This search looks through 10 crystals that contain lanthanum for a volume per atom of 11.65 Å³, within 0.20 Å³. I ran SevenNet-0 calculations in SevenNet for one candidate after another.

Known mean atomic mass of the candidates:

| candidate | structure | mean atomic mass (u) |
|---|---|---|
| La2AlGaO6 | C2/m | 47.05 |
| LiLaTi2O6 | Amm2 | 33.76 |
| LaGdCu2O4 | C2/m | 60.91 |
| RbLaZrHfO6 | Amm2 | 59.01 |
| LaTaSiGeO8 | I-4m2 | 45.71 |
| LaLu2BiO6 | P-3m1 | 79.38 |
| LaAs | P6_3/mmc | 106.92 |
| LaPO4 | I4_1/amd | 38.98 |
| LaTiO3 | P3m1 | 46.95 |
| SrLaTiAlO6 | F-43m | 39.74 |

I guide the choice by a trend seen in earlier results for crystals that contain lanthanum: those with a higher mean atomic mass mostly have a larger volume per atom.

My first calculation was for LaTaSiGeO8. It gave 12.60 Å³. Since the value exceeds the target, I took SrLaTiAlO6, whose mean atomic mass is lower at 39.74 u. The result was 11.64 Å³. With this result inside the tolerance, I have found the crystal, after two runs.